### Al5In2 (C2/m): dependence of the mean nearest-neighbour distance on biaxial strain in the (100) plane

Calculations with PET-OMAD-S in UPET 0.3.1 were used to find the biaxial strain in the (100) plane that brings the mean nearest-neighbour distance of Al5In2 (C2/m) to 2.819 Å within 0.001 Å. The computed settings are restricted to -1, -0.5, 0, +0.5 and +1 %.

The search starts at 0 %, with a result of 2.833 Å.

Too high. With only one run, the direction is unknown, so −1 % was tried next. The result is 2.844 Å.

Drawing a straight line through the last two points places the target at about +1.27 %. The run at +1 %, the nearest available setting, gives 2.819 Å.

This is within the tolerance, and the search ends after three runs.